The task is to find the biaxial strain in the (100) plane that brings the in-plane stress of CoCuGe2 (Pmn2_1) to -0.239 GPa, within 0.050 GPa. Each run is a calculation with SevenNet-0 in SevenNet. Only the settings -1, -0.5, +0.5 and +1 % are available for the calculations.

Start with a run at +1 %. This gives 0.486 GPa. The value so far is too high. We know that more stretching needs more tensile stress. This tells us which side to search. The next setting is +0.5 %, and it gives 0.232 GPa.

From the last two points, a straight line predicts the target at roughly -0.43 %. We choose -0.5 %, which is closest. The result is -0.244 GPa. This lies within the tolerance, so we are done.